A search through crystals of space group P4/mmm for a specific mean nearest-neighbour distance

Out of 10 crystals of space group P4/mmm, the goal is one with a mean nearest-neighbour distance of 1.8502 Å, within 0.0300 Å. Candidates are calculated one after another with PBE in VASP.

The mean atomic mass is already known for every candidate, as listed below.

| candidate | mean atomic mass (u) |
|---|---|
| CrReO6 | 41.77 |
| TiIn | 81.34 |
| CaRu2PbO6 | 54.54 |
| TaCrN2 | 65.24 |
| Zn2CdNi | 75.47 |
| Al2GaF9 | 24.56 |
| Sr2ZrSnO6 | 48.12 |
| CsCu4As3 | 76.48 |
| MoSiGe | 65.55 |
| ZrCrN2 | 42.81 |

For crystals of space group P4/mmm, previous results suggest that the mean atomic mass and the mean nearest-neighbour distance tend to rise together. So a candidate with a higher mean atomic mass is likely to have a larger mean nearest-neighbour distance as well. Starting with Zn2CdNi, the result is 2.6133 Å. The result is above the target, so I moved to a crystal with a lower mean atomic mass, namely CrReO6 (41.77 u). That gives 1.8578 Å. So this crystal is the one, found after two runs.